Target change in volume per atom within point defects in crystals that contain barium: candidate search

Among 10 point defects in crystals that contain barium, one with a change in volume per atom of 2.0 % within 0.3 % is searched for. Each candidate is calculated in turn with r2SCAN+SOC using the unnamed plane-wave code. The table below lists the distance to the site's neighbours of every candidate, as obtained in earlier calculations.

| candidate | crystal structure | defect | mean distance to neighbours (Å) |
|---|---|---|---|
| BaCu6As2 | P4/mmm | Ge-doped, cell of 36 atoms | 2.44 |
| Ba2SiTe4 | P2_1/m | Sr-doped, cell of 28 atoms | 3.50 |
| BaIn2O4 | P2_1/m | Pb-doped, cell of 28 atoms | 2.34 |
| Ba3Al3Ga2 | P6_3/mmc | In-doped, cell of 32 atoms | 2.86 |
| BaMgF4 | Cmc2_1 | 6.25% Cl | 2.34 |
| BaTiO3 | P4mm | 25% Sr | 2.81 |
| Ba3SiO5 | I4/mcm | Se-doped, cell of 36 atoms | 2.23 |
| BaY2O4 | spinel | Rb-doped, cell of 56 atoms | 2.61 |
| BaSi2 | P6/mmm | Ca-doped, cell of 36 atoms | 3.41 |
| BaMoO3 | cubic perovskite | 25% K | 2.85 |

Earlier results for point defects in crystals that contain barium show that those with a larger distance to the site's neighbours mostly have a smaller change in volume per atom. This is used to guide the choice of candidates.

The search starts with Ge-doped BaCu6As2, for which 0.1 % is obtained. This is too low, so a crystal with a smaller distance to the site's neighbours is taken next: Se-doped Ba3SiO5, with 2.23 Å. It gives 5.7 %. The result is too high. Pb-doped BaIn2O4, whose distance to the site's neighbours is larger at 2.34 Å, follows and gives 2.1 %. The search among the crystals ends here, since this one fulfils the condition.